## Finding the number of layers that sets the band gap of WS2 (P6_3/mmc)

For WS2 (P6_3/mmc), the band gap should be 1.41 eV, within 0.04 eV. Which number of layers gives this? LDA calculations in GPAW with local orbitals are used to find out. The geometries used here were relaxed with another method, rev-vdW-DF2. The choice of setting is limited to 1, 2, 3 and 5 layers.

First run: 5 layers. Result: 1.05 eV. The first run sat at an end of the range. Its value was too low. So only the settings on one side are left. We try 2 layers next and get 1.39 eV. The result is close enough to 1.41 eV. The search ends after two runs.